Locating a target surface energy among films that contain magnesium

Which of the 12 films that contain magnesium reaches a surface energy of 0.787 J/m², within 0.050 J/m²? To answer this, MACE-MPA-0+D3(BJ) calculations in MACE are run for one candidate at a time. Each candidate's mean nearest-neighbour distance, known from earlier calculations, appears in the following table.

| candidate | crystal structure | film | mean nearest-neighbour distance (Å) |
|---|---|---|---|
| MgAlInO4(11-20) | R3m | 4.9 Å | 1.912 |
| MgHf2O5(010) | Cmcm | 10.3 Å | 1.988 |
| MgTaNbO6(100) | P4_2nm | 7.2 Å | 1.932 |
| Mg4ZnO5(110) | I4/mmm | 8.5 Å | 2.103 |
| Mg5ZnO6(10-10) | P31m | 9.9 Å | 1.945 |
| Mg3Se2S(11-20) | P3m1 | 4.1 Å | 2.440 |
| YbMg2Sb2(0001) | P-3m1 | 7.4 Å | 2.818 |
| Mg3Bi2(11-20) | P-3m1 | 7.0 Å | 2.926 |
| MgCd4Te2Se3(11-20) | R3m | 4.4 Å | 2.620 |
| MgBi2O6(100) | P4_2/mnm | 7.3 Å | 2.079 |
| MgSiN2(110) | I-42d | 8.1 Å | 1.791 |
| MgSe(110) | rock salt | 9.7 Å | 2.641 |

Guiding the choice is a trend seen in earlier results for films that contain magnesium, where a larger mean nearest-neighbour distance mostly goes with a lower surface energy. The search opens with MgSe(110), which gives 0.945 J/m². Too high. Next comes YbMg2Sb2(0001), whose mean nearest-neighbour distance is larger, at 2.818 Å, and its result is 0.804 J/m². That value lies close enough to 0.787 J/m², and this crystal ends the search after two runs.